The question here is which of 14 films that contain oxygen has an electron affinity of 6.38 eV, within 0.20 eV. The electron affinity is calculated for one candidate at a time with HSE06@PBE in GPAW. The structures used here were relaxed beforehand with PBE, a separate method from the one used for the properties.

The following table gives the band gap of the candidates, taken from calculations made earlier.

| candidate | crystal structure | film | band gap (eV) |
|---|---|---|---|
| In2O3(10-11) | R-3c | 6.9 Å | 2.86 |
| Na2HgO2(110) | I4/mmm | 4.9 Å | 3.51 |
| HfGeO4(100) | Cmmm | 16.5 Å | 2.56 |
| Ca2PbO4(010) | Pbam | 19.8 Å | 2.65 |
| CaWO4(001) | I4_1/a | 5.8 Å | 6.11 |
| Zr2SiSnO8(100) | I-4m2 | 3.4 Å | 4.08 |
| Sr2MgB2O6(100) | C2/m | 12.0 Å | 4.82 |
| LaAlO3(100) | I4/mcm | 8.1 Å | 5.53 |
| Si5S8O2(110) | – | 10 Å, O at the surface | 4.40 |
| ZrSiO4(100) | I-4m2 | 3.8 Å | 5.50 |
| ZrO2(010) | P2_1/c | 13.1 Å | 3.50 |
| CdMoSnO6(11-20) | P312 | 10.7 Å | 3.77 |
| MgZn2O3(010) | Imm2 | 9.8 Å | 3.39 |
| NaNbO3(10-11) | – | 9 Å, O at the surface | 5.74 |

The choice is guided by earlier results for films that contain oxygen, where the electron affinity is mostly smaller when the band gap is larger.

The first candidate is Sr2MgB2O6(100), whose electron affinity comes out as 0.94 eV.

The result falls short of the target, so the search moves to Ca2PbO4(010), whose band gap of 2.65 eV is smaller. It gives 3.50 eV.

Since the result lies below the target, a crystal with a smaller band gap is taken next: HfGeO4(100), at 2.56 eV, which gives 6.51 eV.

The result matches the target of 6.38 eV within the tolerance, so the search stops with this crystal.